### Selection among crystals of four elements by band gap

Among 13 crystals of four elements, we seek one with a band gap of 1.980 eV within 0.100 eV. The band gap is calculated for one candidate at a time with AM05 in VASP 6.6.1. The following table gives the mean nearest-neighbour distance of the candidates, taken from previous calculations.

```
candidate  structure  mean nearest-neighbour distance (Å)
TaAlGe2O6      Fm-3m                                 2.04
ZrHfTi2O8       Cmm2                                 1.97
ZrHfTi2O8        P-1                                 1.97
GaTlSeS          R3m                                 2.69
Ca6BiSbN2      Fm-3m                                 2.62
Be2SiSnN4        I-4                                 1.81
HfSnSO2       P4/mmm                                 2.30
AlGaInSb3       P3m1                                 2.69
Zn4Te2SeS         C2                                 2.46
Na2AlGaS4        I-4                                 2.40
HfAl2SnO6     P4/mmm                                 1.97
HfNbCN        P4/mmm                                 2.23
Sr2ZrSnO6     P4/mmm                                 2.21
```

Among crystals of four elements, previous calculations indicate that a larger mean nearest-neighbour distance generally accompanies a smaller band gap, and the selection is made accordingly.

The search starts with Be2SiSnN4, which gives 2.913 eV.

The value lies above the target. The next candidate, TaAlGe2O6, has a larger mean nearest-neighbour distance of 2.04 Å and gives 2.029 eV.

This identifies the crystal sought, and no further candidates need to be examined.